This section finds, by LAK calculations in VASP, the biaxial strain in the (0001) plane at which the minimum direct gap of Sc2GaInN4 (R3m) comes within 0.01 eV of 1.78 eV. All structures had been relaxed with PBE before these calculations. Calculations are available only at -1.5, 0, +1.5 and +3 %.

The first run, at 0 %, gives 1.85 eV.

This is too high. The direction of the dependence is not yet known, so a second run is made at +1.5 %. It gives 1.78 eV. This is within the tolerance of the target, and the search ends.